**The change in volume per atom across point defects in crystals that contain phosphorus: finding a match**

Our goal is a crystal with a change in volume per atom of 1.8 %, within 0.3 %, among 15 point defects in crystals that contain phosphorus. With LDA in VASP, we calculate one candidate at a time until we find one.

From earlier calculations we know the distance to the site's neighbours of each candidate, and these values are collected in the table that follows.

| candidate | crystal structure | defect | mean distance to neighbours (Å) |
|---|---|---|---|
| Ga2PN | P-4m2 | C-doped, cell of 32 atoms | 1.9913 |
| RuP4 | P-1 | 8.33% Si | 2.3275 |
| Al3AsP2 | I-4m2 | Ti-doped, cell of 30 atoms | 2.4020 |
| AlGa4As3P2 | R3m | Sb-doped, cell of 30 atoms | 2.5535 |
| Al3As2P | Imm2 | Te-doped, cell of 30 atoms | 2.6713 |
| AlInSbP | Pm | 12.5% Ge | 2.4887 |
| LiZnP | half-Heusler | Pb-doped, cell of 48 atoms | 2.6887 |
| Ga2AsP | Pm | C-doped, cell of 24 atoms | 2.0198 |
| Al4Ga2As5P | P3m1 | Ge-doped, cell of 36 atoms | 2.4151 |
| Al6As5P | Cm | Sb-doped, cell of 24 atoms | 2.5738 |
| Ga3AsPN | P3m1 | Te-doped, cell of 24 atoms | 2.5852 |
| In3SbP2 | P3m1 | As-doped, cell of 24 atoms | 2.6314 |
| Ga2InAsP2 | P3m1 | N-doped, cell of 24 atoms | 2.0697 |
| CeOs4P12 | Im-3 | Ge-doped, cell of 34 atoms | 2.4128 |
| Mg3P2 | Ia-3 | As-doped, cell of 40 atoms | 2.6092 |

For point defects in crystals that contain phosphorus, earlier results suggest that a larger distance to the site's neighbours mostly goes with a larger change in volume per atom. This trend helps us decide which candidate to try next.

The calculation for Pb-doped LiZnP, our first candidate, yields 4.1 %. Too high. A crystal with a smaller distance to the site's neighbours should bring us closer, so we try AlInSbP with 12.5% Ge with 2.4887 Å, which gives -1.6 %. A straight line through the last two results puts the target at a distance to the site's neighbours of about 2.6080 Å. Nearest remaining: As-doped Mg3P2 (2.6092 Å), which gives 0.5 %. A straight line through the last two results puts the target at a distance to the site's neighbours of about 2.6838 Å. Of the candidates left, Te-doped Al3As2P is closest, at 2.6713 Å. It gives 1.9 %. This crystal is therefore the one we were looking for, and the search ends here.